Which of 13 crystals of space group R3m that contain selenium has an elastic constant C44 of 5.9 GPa, within 0.4 GPa? We calculate the elastic constant C44 one candidate at a time with SevenNet-0 in SevenNet.

Previous calculations provide the following values of formation energy for the candidates:

```
candidate   formation energy (eV/atom)
ZnCd4Te4Se                       −0.50
Cd2TeSe                          −0.54
MgZnCd2Se4                       −0.80
MnInAsSe                         −0.26
Mg2Cd3SeS4                       −0.92
Na2Li2SeS                        −1.12
FeAuSe2                          −0.07
InAuTeSe                         −0.28
Cd3PbSe4                         −0.58
MgInAsSe                         −0.69
Mg2Hg3SeS4                       −0.60
GaAuTeSe                         −0.30
AlAuTeSe                         −0.38
```

Among crystals of space group R3m that contain selenium, previous calculations indicate that those with a higher formation energy tend to have a lower elastic constant C44. The search uses this trend. First, Na2Li2SeS is calculated, yielding 14.6 GPa. Too high: the next candidate needs a higher formation energy. ZnCd4Te4Se, at −0.50 eV/atom, yields 9.5 GPa. Since the value lies above the target, we choose InAuTeSe, a crystal with a higher formation energy (−0.28 eV/atom). It returns 3.3 GPa. Drawing a straight line through the last two results suggests a formation energy near −0.37 eV/atom. The nearest remaining candidate is AlAuTeSe (−0.38 eV/atom), giving 5.6 GPa. After four runs, this crystal is identified as the one sought.